**Screening crystals of space group P3m1 for a target maximum zone-centre phonon frequency without LO shift**

Which of 11 crystals of space group P3m1 has a maximum zone-centre phonon frequency without LO shift of 846.4 cm⁻¹, within 20.0 cm⁻¹? We calculate the maximum zone-centre phonon frequency without LO shift one candidate at a time with GFN1-xTB in tblite. Earlier calculations give the volume per atom of each candidate:

```
candidate,volume per atom (Å³)
Al6As5N,20.04
Si8Ge3Sn,23.30
Ga5SbAs6,24.90
HfSi4C5,12.28
Ge11C,22.41
AlIn3As3P,25.60
HfSi3C4,12.53
In3TlAs4,28.79
Al4Ga2As5P,22.28
In6As5N,25.77
Ga6As5N,22.08
```

For crystals of space group P3m1, earlier results link a larger volume per atom mostly to a lower maximum zone-centre phonon frequency without LO shift. This guides the selection.

The first candidate, Ge11C, gives 522.2 cm⁻¹. Too low. A smaller volume per atom is needed, so HfSi3C4 (volume per atom 12.53 Å³) is calculated, giving 846.1 cm⁻¹. After two runs, HfSi3C4 gives 846.1 cm⁻¹ and meets the target.